## Biaxial strain in the (0001) plane and the mean nearest-neighbour distance of Mg2ZnO3 (P-3m1)

Question: at which biaxial strain in the (0001) plane does the mean nearest-neighbour distance of Mg2ZnO3 (P-3m1) reach 2.0809 Å, within 0.0010 Å? Answered by calculations with rigid-ion Morse in LAMMPS 22 Jul 2025. Given: calculations can be carried out at -2.4, -1.6, -0.8 and 0 % and at no intermediate or further setting.

At 0 %, the first run gives 2.1045 Å. The value is too high. Given that stretching a crystal usually moves its atoms apart, the appropriate next setting is −1.6 %. The run with −1.6 % gives 2.0891 Å. Estimate (straight line, last two runs): −2.45 %. Available setting closest to it: −2.4 %, with 2.0816 Å. That meets the target of 2.0809 Å within the tolerance, so no further run is needed.

The runs, in order of execution:

| strain (%) | mean nearest-neighbour distance (Å) |
|---|---|
| 0 | 2.1045 |
| −1.6 | 2.0891 |
| −2.4 | 2.0816 |